Selection by formation energy among crystals of four elements

Among 14 crystals of four elements, a crystal with a formation energy of −1.5279 eV/atom is sought, within a tolerance of 0.0900 eV/atom. Each candidate is calculated in turn, with PBE in Quantum ESPRESSO 7.5.

The table below lists the mean nearest-neighbour distance of the candidates, taken from previous calculations.

| candidate | mean nearest-neighbour distance (Å) |
|---|---|
| TaNbCN (P3m1) | 2.24 |
| Sc2GeTe2Se2 (Imm2) | 2.72 |
| BaFe2PbO6 (P4/mmm) | 2.12 |
| K4AgAuBi2 (C2/m) | 3.22 |
| CoNiIr2Si4 (Pm) | 2.35 |
| Cd6Te2SeS3 (P31m) | 2.63 |
| AlGa2AsP2 (P3m1) | 2.40 |
| CsLiNb2O6 (R3m) | 1.99 |
| NaLaZr2O6 (I-42m) | 2.19 |
| CoIrRuSi6 (P3m1) | 2.37 |
| Ga2In3As2P3 (Cm) | 2.51 |
| LaYNi2S6 (P4/mmm) | 2.43 |
| TiV2WGe8 (C222) | 2.59 |
| Al3BSb2As2 (Amm2) | 2.39 |

In earlier work on crystals of four elements, crystals with a larger mean nearest-neighbour distance have mostly shown a higher formation energy. The next candidate is chosen with this in mind. The search began with K4AgAuBi2. Its formation energy came out as −0.3895 eV/atom. The value lies above the target. The next calculation was for Sc2GeTe2Se2, which has a smaller mean nearest-neighbour distance (2.72 Å), and the result was −0.9687 eV/atom. A linear estimate from the last two results placed the target at a mean nearest-neighbour distance of about 2.24 Å. The nearest candidate left was TaNbCN (2.24 Å), which gave −0.7322 eV/atom. The rule of thumb did not hold for TaNbCN, whose result lies further from the target. The mean nearest-neighbour distance alone is not decisive, so the search proceeds. As the value is too high, the search moved to a smaller mean nearest-neighbour distance, choosing BaFe2PbO6 (2.12 Å). The calculation gave −1.5212 eV/atom. The result matches the target of −1.5279 eV/atom, so this is the crystal that was looked for. The search took four runs.